I look for a longitudinal speed of sound of 2.022 km/s, within 0.200 km/s, among 13 crystals with the cubic Laves structure. The calculations are done with SevenNet-0 in SevenNet, one crystal at a time.

What I have to start with is the mean atomic mass of each candidate, listed below.

| candidate | mean atomic mass (u) |
|---|---|
| ZrMn2 | 67.03 |
| ScAl2 | 32.97 |
| KP2 | 33.68 |
| KSn2 | 92.17 |
| MgZn2 | 51.69 |
| ZrV2 | 64.37 |
| NaBi2 | 146.98 |
| KPb2 | 151.17 |
| HfZn2 | 103.08 |
| ZrZn2 | 73.99 |
| ZrCo2 | 69.70 |
| GdCd2 | 127.36 |
| ZrFe2 | 67.64 |

Earlier results tell me that, for crystals with the cubic Laves structure, the longitudinal speed of sound mostly goes down when the mean atomic mass goes up. This guides which candidate I try next.

To begin, I calculate ScAl2 and obtain a longitudinal speed of sound of 6.655 km/s.

That is too high, so I turn to a crystal with a higher mean atomic mass: KPb2, at 151.17 u. It gives 2.201 km/s.

That meets the target 2.022 km/s within the tolerance, so the search ends with this crystal.